The task is to find, among 14 crystals that contain carbon, a crystal whose elastic constant C11 is 139.1 GPa within 10.0 GPa. Each candidate is computed in turn with MACE-MPA-0 in MACE.

Earlier calculations give the following values of formation energy for the candidates.

| candidate | formation energy (eV/atom) |
|---|---|
| Cu3HgC (Pm-3m) | 0.44 |
| Zr2NbSiC4 (P3m1) | −0.02 |
| Nb6AlSiC4 (P-6m2) | −0.57 |
| Ta2Mo2CN (I-4m2) | −0.39 |
| Hf4Al3C6 (P6_3/mmc) | −0.71 |
| HfNb3C2N2 (P-6m2) | −0.91 |
| Si5Ge2C3 (R3m) | 0.38 |
| ScMnBC (P4mm) | −0.29 |
| Mn2FeSnC (P4/mmm) | −0.04 |
| VC (rock salt) | −0.45 |
| W4C3 (R-3m) | 0.15 |
| Hf4ZnPbC2 (P-6m2) | −0.65 |
| Ti4In2CN (P-3m1) | −0.91 |
| V3Ge2Sn2C3 (P3m1) | 0.51 |

Earlier results for crystals that contain carbon show that those with a higher formation energy mostly have a lower elastic constant C11. This guides the choice of the next candidate.

To start, we take ScMnBC, which gives 205.0 GPa.

To bring the result down, the search picks a crystal with a higher formation energy: Mn2FeSnC (−0.04 eV/atom). It gives 259.4 GPa.

For Mn2FeSnC, the outcome runs against the tendency, so formation energy does not account for everything. The search goes on. To bring the result down, the search picks a crystal with a higher formation energy: Si5Ge2C3 (0.38 eV/atom). It gives 139.6 GPa.

So Si5Ge2C3 is the answer, with 139.6 GPa, found after three runs.